Which of the crystals that contain titanium has the wanted mean nearest-neighbour distance

Which of 12 crystals that contain titanium has a mean nearest-neighbour distance of 2.16 Å, within 0.02 Å? The mean nearest-neighbour distance is calculated for one candidate at a time with PBEsol in CP2K.

The table below gives the known mean atomic mass of every candidate.

| candidate | structure | mean atomic mass (u) |
|---|---|---|
| HfTi2TaO8 | C2/m | 48.6 |
| BaSrTi2O6 | Amm2 | 41.7 |
| TiPbS3 | cubic perovskite | 70.2 |
| ZrTiO4 | P-4m2 | 33.8 |
| K2Li2HfTiN4 | I-42m | 37.4 |
| HfTiO4 | Pmn2_1 | 48.4 |
| TiO2 | P4_2/nmc | 26.6 |
| HfTiCN | Cm | 63.1 |
| TiWC2 | P-6m2 | 63.9 |
| TiWSe5 | I4mm | 89.5 |
| HfTi3O8 | C222 | 37.5 |
| SrTi2PbO6 | P4/mmm | 48.7 |

Previous work on crystals that contain titanium shows that their mean atomic masses and mean nearest-neighbour distances mostly increase together, which guides the selection. The first candidate is HfTi3O8, with a mean nearest-neighbour distance of 1.94 Å. Since the value falls short of the target, HfTiCN follows, with a higher mean atomic mass of 63.1 u. It yields 2.16 Å. The search stops here, since this crystal meets the requirement. It took two runs.